Worked example: the biaxial strain in the (111) plane at which BN (zinc blende) reaches a given in-plane stress

We wish to know the biaxial strain in the (111) plane at which the in-plane stress of BN (zinc blende) comes to −15.8 GPa, give or take 2.0 GPa. Calculations with PBEsol, carried out in GPAW, will settle the question. It should be borne in mind that the computations are limited to -2, -1, +1 and +2 %.

We begin at +1 % and obtain 10.2 GPa. As the current value is too high and more stretching needs more tensile stress, the search moves to −2 %. This gives −23.4 GPa.

A linear estimate from the last two runs puts the target at roughly −1.3 %. The nearest setting we can use is −1 %, and there the result is −11.2 GPa. The search therefore ends without a setting that satisfies the tolerance. Settings −2 % and −1 % are neighbours and their results bracket −15.8 GPa, yet both miss it by too much. The best we can offer is −1 %, with −11.2 GPa, and a linear estimate puts the target at about −1.4 %.